The task was to identify which of 11 crystals of space group P6/mmm has a density of 4.24 g/cm³ within 0.30 g/cm³. The density was computed successively for individual candidates with r2SCAN in GPAW 26.7.0. The following table gives the known mean atomic mass of each candidate.

| candidate | mean atomic mass (u) |
|---|---|
| LaPd5 | 112 |
| LaGa2 | 93 |
| YGa2 | 76 |
| CaSi2 | 32 |
| BaLi2 | 50 |
| BaSi2 | 64 |
| NbGa2 | 77 |
| BaSb2 | 127 |
| BaPt5 | 185 |
| ScGa2 | 61 |
| CdCo | 86 |

Earlier results for crystals of space group P6/mmm show that those with a higher mean atomic mass mostly have a higher density. This trend was used to guide the choice among the candidates.

The first candidate, NbGa2, gives a density of 8.06 g/cm³.

With the value above the target, the search moved to CaSi2, a crystal with a lower mean atomic mass (32 u), which gives 2.60 g/cm³.

Fitting a straight line to the last two points, the target corresponds to a mean atomic mass near 46 u. BaLi2, at 50 u, is the nearest candidate left and yields 2.13 g/cm³.

Contrary to the rule of thumb, the result for BaLi2 moved away from the target, indicating that the mean atomic mass is not the only factor. Since the result is too low, YGa2, whose mean atomic mass is higher at 76 u, was calculated next, giving 6.05 g/cm³.

A straight line through the two most recent results meets the target at a mean atomic mass near 64 u. The nearest remaining candidate, BaSi2 with 64 u, gives 4.21 g/cm³.

The result lies within the tolerance, and this crystal is therefore the one sought.